Which of 15 crystals that contain hydrogen has a minimum direct gap of 4.3 eV, to within 0.2 eV? I answer it with LDA in FLEUR, one candidate after another. For the structures, I rely on relaxations done with PBEsol before the present calculations.

The table below lists the mean atomic mass of each candidate, which is already known.

```
candidate  structure  mean atomic mass (u)
CaGaSnH         P3m1                  57.4
CsH        rock salt                  67.0
CsH        CsCl type                  67.0
NaBH4       P4_2/nmc                   6.3
Sr2PH           P3m1                  51.8
KH         rock salt                  20.1
Li4AsH        I4_1/a                  17.3
Sr2FeH6        Fm-3m                  26.3
SrGaSiH         P3m1                  46.6
Li2PtH4       I4/mmm                  30.4
SrGaSnH         P3m1                  69.3
BaGaSnH         P3m1                  81.7
BaGaSiH         P3m1                  59.0
YbH2            Pnma                  58.4
CaH2            Pnma                  14.0
```

For crystals that contain hydrogen, earlier results show the minimum direct gap mostly falling as the mean atomic mass rises. I use this to pick the next candidate.

1. BaGaSnH goes first, at 0.2 eV.
2. That is too low, so I take a crystal with a lower mean atomic mass next: KH, whose mean atomic mass is 20.1 u. It gives 3.1 eV.
3. Too low, so I move to a lower mean atomic mass. NaBH4 has 6.3 u and comes out at 5.9 eV.
4. The linear estimate from the last two results points to a mean atomic mass of about 14.2 u. CaH2 is nearest among those left, with 14.0 u, and comes out at 3.5 eV.

The search stops here. Going by the results and the rule that guides the search, the crystal we want has a mean atomic mass from 6.3 u to 14.0 u. No remaining candidate falls there, and the nearest value I find is 3.5 eV, for CaH2.